Which strain along [001] under uniaxial stress gives the minimum direct gap we want for Ga2PN (Cm)

We want the strain along [001] under uniaxial stress at which Ga2PN (Cm) has a minimum direct gap of 0.415 eV, to within 0.006 eV. To find it we run LAK in VASP at several settings. Keep in mind that the geometries were taken from a PBEsol relaxation done beforehand. Runs are possible only at 0, +0.5, +1 and +1.5 %.

A first calculation at 0 % yields 0.485 eV. The first run sat at one end of the available range and came out too high, so only settings on one side remain. The next run uses +1 % and gives 0.411 eV.

That is within the tolerance, so the search ends here. By interpolation between the runs, 0.415 eV exactly corresponds to about +0.946 %.